We want to find the biaxial strain in the (0001) plane at which SiO2 (P6_222) has a strain normal to the plane of 3.501 %, give or take 0.400 %. To find it, we run MACE-MPA-0+D3(BJ) in MACE 0.3.16. Runs exist for -3, -1.5, +1.5 and +3 %. Those are the only settings we can pick from.

So first we try -1.5 %. That gives 1.754 %.

The value so far is too low. We know that a crystal that is stretched in a plane usually gets thinner across it, so the next setting should lie on the side that corrects this. That points to -3 %, which gives 3.460 %. This is close enough to the target of 3.501 %, and we can stop.